Our goal here: a density of 6.082 g/cm³ for Ba2ZrTiO6 (P4/mmm), within 0.004 g/cm³, by choosing the right strain along [001] under uniaxial stress. All runs are done with rigid-ion Morse in LAMMPS. The settings we are able to run are 0, +1, +2 and +3 %, and no others.

At 0 %, our first calculation gives 6.111 g/cm³. A value that is too high has to be corrected, and because stretching a crystal usually lowers its density, the correction means going to +1 %. That run gives 6.082 g/cm³. This value is close enough to the target, and we stop after two runs.